**The band gap of GaN (wurtzite) as a function of pressure: locating the target**

For GaN (wurtzite), we are looking for the pressure that gives a band gap of 4.21 eV within 0.10 eV. Each run is an r2SCAN calculation in the unnamed plane-wave code. The available settings are -2, -1, 0, 3, 7, 15, 30, 50, 75 and 100 GPa, and nothing in between can be run.

Starting from 0 GPa, we get 2.35 eV.

That is too low, and one run doesn't tell us which way to go, so we tried -2 GPa next. It gives 2.28 eV.

Drawing a straight line through the last two results puts the target near 53.1 GPa. We ran the closest available setting, 50 GPa, and got 3.56 eV.

Following a straight line through the last two runs, the target should be near 76.4 GPa. At 75 GPa, the nearest setting available, we get 3.95 eV.

The linear estimate from the two most recent runs is about 91.7 GPa, so we went to the nearest available setting, 100 GPa. That gives 4.25 eV.

With that inside the tolerance, we can stop. The search used five runs altogether.